At what strain along a shortest lattice vector under uniaxial stress does the minimum direct gap of Sn3PbO4 (single layer) reach 2.646 eV, within 0.007 eV? Calculations with LDA in CP2K are used to answer this. The crystal structures were relaxed beforehand with PBEsol. Calculations are available only at -1.2, 0, +1.2 and +2.4 %.

The search begins at 0 %, with a result of 2.626 eV. This lies below the target, and the direction is not yet known. The second run, at -1.2 %, gives 2.660 eV. None of the available settings gives a result within the tolerance. The target 2.646 eV lies between the results of the neighbours -1.2 % and 0 %. The closer one is -1.2 %, at 2.660 eV. A linear estimate places the target at about -0.7 %.